Which of 8 crystals of space group P3_121 has a band gap of 7.40 eV, within 0.07 eV? The band gap is calculated with r2SCAN+rVV10 in VASP 6.6.1, one candidate at a time. For each candidate, the mean nearest-neighbour distance from earlier calculations is given in the table.

```
candidate  mean nearest-neighbour distance (Å)
CdTe                                      2.86
B2O3                                      1.37
B2Se3                                     1.94
B2S3                                      1.80
HgTe                                      2.73
S                                         2.07
Te                                        2.86
HgO                                       2.07
```

Among crystals of space group P3_121, a larger mean nearest-neighbour distance has mostly gone with a smaller band gap in earlier results, and the search uses this as a guide. The first candidate is Te, with a band gap of 0.29 eV. This is too low, so a crystal with a smaller mean nearest-neighbour distance is next: B2S3, with a mean nearest-neighbour distance of 1.80 Å. It gives 2.44 eV. Being below the target, this calls for a smaller mean nearest-neighbour distance. B2O3, at 1.37 Å, gives 7.39 eV. With a result inside the tolerance, this is the crystal sought, found after three runs.